### Selecting one of the crystals that contain niobium by its longitudinal speed of sound

This section describes how I searched 14 crystals that contain niobium for a longitudinal speed of sound of 6.0 km/s (within 0.2 km/s), computing the longitudinal speed of sound for each candidate in turn with PET-OMat-S in UPET 0.3.1.

The table below gives the volume per atom of every candidate, taken from earlier calculations.

| candidate | structure | volume per atom (Å³) |
|---|---|---|
| HfNbSiGe | P2_1/m | 17.03 |
| NaNbCrS4 | P2/m | 20.88 |
| NbVCN | Pmm2 | 10.18 |
| TaNb3PN3 | Pm | 12.34 |
| Nb3W | P2/m | 17.65 |
| Zr2Nb3N5 | P-6m2 | 11.58 |
| TiTaNb2Ni8 | R3m | 12.85 |
| HfNbO4 | P2_1 | 11.52 |
| Ti3NbN4 | P4/mmm | 10.02 |
| Nb6CoRh | Pm-3 | 16.93 |
| Ti2NbVCr2N6 | P3m1 | 9.43 |
| NbH2 | fluorite | 8.00 |
| Ti3NbMn4 | C2/m | 13.57 |
| TiNb3N4 | Imm2 | 10.81 |

For crystals that contain niobium, earlier calculations show that the longitudinal speed of sound mostly falls as the volume per atom rises: a larger volume per atom usually comes with a lower longitudinal speed of sound. This guided my choice. Starting with NbH2, I obtain 6.7 km/s. The value is above the target. Moving to a larger volume per atom, I calculated Ti2NbVCr2N6, whose volume per atom is 9.43 Å³, and found 8.2 km/s. Against the rule of thumb, Ti2NbVCr2N6 moved the result away from the target. The volume per atom evidently does not determine the outcome alone, and the search continued. Since the result exceeds the target, the next candidate has a larger volume per atom. I took Ti3NbMn4 (13.57 Å³) and obtained 6.1 km/s. With this result, the crystal meets the target value 6.0 km/s, and no further candidates were needed.